To identify which of 16 films that contain zinc has an ionisation energy of 7.509 eV within 0.100 eV, we compute the ionisation energy of individual candidates sequentially with LDA in Quantum ESPRESSO 7.5. The geometries used here were obtained from an earlier relaxation with PBEsol.

Previously calculated values of the band gap are available for all candidates and are reported in the table that follows.

| candidate | crystal structure | film | band gap (eV) |
|---|---|---|---|
| MgZnHgS3(11-20) | P3m1 | 7.9 Å | 1.7 |
| Mg2Zn3F10(001) | – | 8 Å, Mg at the surface | 4.1 |
| Zn3Cd2F10(001) | – | 8 Å, Cd at the surface | 2.7 |
| Zn5Se2S3(110) | – | 10 Å, Se at the surface | 2.0 |
| ZnPbS2(010) | Cm | 3.7 Å | 2.4 |
| MgZnSe2(11-20) | P3m1 | 8.2 Å | 2.3 |
| Zn3Hg2F10(001) | – | 8 Å, Hg at the surface | 2.1 |
| ZnGeAsP(11-20) | R3m | 7.8 Å | 0.4 |
| ZnCd2Te2S(11-20) | P3m1 | 8.6 Å | 1.4 |
| MgZnO2(110) | P4/mmm | 10.6 Å | 1.3 |
| ZnSe(110) | zinc blende | 15.9 Å | 1.5 |
| Zn5S3O2(110) | – | 10 Å, O at the surface | 1.1 |
| BaZnO2(10-10) | P3_121 | 17.0 Å | 2.0 |
| ZnF2(001) | – | 8 Å, Zn at the surface | 3.4 |
| InGaZnO4(11-20) | R3m | 8.3 Å | 1.4 |
| ZnS(110) | – | 10 Å, S at the surface | 2.3 |

Within films that contain zinc, a larger band gap has mostly been found together with a higher ionisation energy in previous results, and this observation informs which candidate is examined next.

The search starts with Zn5S3O2(110), which gives 5.771 eV. With the result too low, ZnPbS2(010) is selected for its larger band gap (2.4 eV). Its calculated value is 5.762 eV. The result for ZnPbS2(010) moved away from the target, contrary to the rule of thumb, indicating that the band gap is not the only factor. The search continues. With the result too low, Mg2Zn3F10(001) is selected for its larger band gap (4.1 eV). Its calculated value is 7.492 eV. This crystal is therefore the one sought, and the search ends after three runs.